**A crystal with a chosen surface energy among films with (111) faces that contain platinum**

I ask which of 10 films with (111) faces that contain platinum has a surface energy of 1.465 J/m², within 0.030 J/m², and calculate the surface energy for one candidate at a time with PBEsol in VASP.

The following table collects the mean nearest-neighbour distances of the candidates, taken from earlier calculations.

| candidate | crystal structure | film | mean nearest-neighbour distance (Å) |
|---|---|---|---|
| AgPt3(111) | Cu3Au type | 6.8 Å | 2.7505 |
| CdPt3(111) | Cu3Au type | 11.5 Å | 2.7800 |
| Ag3Pt(111) | Cu3Au type | 4.6 Å | 2.7570 |
| Ni3Pt(111) | Cu3Au type | 8.3 Å | 2.5045 |
| HgPt3(111) | Cu3Au type | 11.6 Å | 2.7906 |
| FePt3(111) | Cu3Au type | 8.9 Å | 2.6520 |
| PrPt3(111) | Cu3Au type | 4.7 Å | 2.7852 |
| Pt(111) | fcc | 15.9 Å | 2.7621 |
| NdPt3(111) | Cu3Au type | 4.7 Å | 2.7736 |
| TiPt3(111) | Cu3Au type | 9.0 Å | 2.6257 |

In earlier results for films with (111) faces that contain platinum, crystals with a larger mean nearest-neighbour distance mostly had a lower surface energy. I rely on this when picking the next candidate.

I start with FePt3(111) and obtain 1.894 J/m².

Too high. I therefore pick CdPt3(111), whose mean nearest-neighbour distance is larger at 2.7800 Å, and obtain 1.461 J/m².

This crystal fits 1.465 J/m², and it ends the search after two runs.